For Cr4AlSnC2 (P-6m2), the biaxial strain in the (0001) plane is sought at which the density equals 6.462 g/cm³ within a tolerance of 0.020 g/cm³. The calculations use PET-OMat-S in UPET 0.3.1. At settings other than -2.4, -1.2, 0 and +1.2 %, no runs could be done.

A first run is made at -2.4 %. It gives 6.710 g/cm³.

The current result is too high, and stretching a crystal usually lowers its density. This fixes the side on which the next setting is chosen. At 0 % the calculation gives 6.517 g/cm³.

A straight line through the last two runs reaches the target at about +0.7 %. The nearest available setting is +1.2 %, which gives 6.418 g/cm³.

The settings 0 % and +1.2 % are adjacent, and the target of 6.462 g/cm³ lies between their results, but neither result falls within the tolerance. The closer of the two is +1.2 %, with 6.418 g/cm³. Linear interpolation between them reaches the target at about +0.7 %.

The runs described above are listed below in the order in which they were carried out.

| strain (%) | density (g/cm³) |
|---|---|
| -2.4 | 6.710 |
| 0 | 6.517 |
| 1.2 | 6.418 |